Screening crystals of space group R3 that contain sulfur by density

Among 12 crystals of space group R3 that contain sulfur, we look for a density of 4.775 g/cm³, with a tolerance of 0.100 g/cm³. The density is calculated with PBE in VASP 6.6.1, one crystal after another.

Each candidate's mean atomic mass is available in advance, as listed below.

```
candidate,mean atomic mass (u)
Pd4Se3S5,69
Mg2NbAlS6,36
Li2HfWS6,57
LuAl2GaS6,49
HfAg2WS6,77
Zn2CdS3,57
LiTi2SbS6,42
NbMn2AlS6,42
Fe4Te7S,96
ScAl2GaS6,36
TiAg2WS6,64
AlGaIn2S6,52
```

The choice is guided by a trend seen in earlier results for crystals of space group R3 that contain sulfur: a higher mean atomic mass mostly means a higher density.

The first candidate is LiTi2SbS6, and its density comes out as 3.408 g/cm³. Since the value is too low, we move to Li2HfWS6, which has a higher mean atomic mass (57 u). The result is 4.824 g/cm³. This crystal meets the target of 4.775 g/cm³, so the search stops after two runs.